### Search for a specified shear modulus among crystals that contain arsenic

Which of 12 crystals that contain arsenic has a shear modulus of 24.15 GPa, to within 2.00 GPa? To answer this, the shear modulus is calculated for individual candidates in turn, using PBEsol in the unnamed plane-wave code.

The following table summarises the formation energy of the candidates, taken from earlier calculations.

| candidate | structure | formation energy (eV/atom) |
|---|---|---|
| Ga3CuAs2Se2 | P-4m2 | -0.37 |
| Al5AsP3N | R3m | -0.51 |
| In4SbAs2P | P3m1 | -0.13 |
| Al4SbAsP2 | I-42m | -0.39 |
| Ga6Sb2AsP3 | Pm | -0.25 |
| Ga3SbAs2 | P3m1 | -0.22 |
| GaIn3As4 | Amm2 | -0.21 |
| Zr4As3N | Pm-3m | -0.97 |
| In6As5N | P31m | -0.11 |
| Al5AsP4 | I-4 | -0.55 |
| Ta2AsP | P-6m2 | -0.82 |
| Al2Ga2SbAs2P | P2 | -0.30 |

The selection relies on a trend seen in earlier results for crystals that contain arsenic: those with a higher formation energy mostly have a lower shear modulus. The search begins with GaIn3As4. Its shear modulus is calculated as 28.63 GPa. To lower the result, the next crystal has a higher formation energy: In4SbAs2P, at -0.13 eV/atom. Its calculation gives 23.81 GPa. The search is therefore complete, with this crystal as the result after two runs.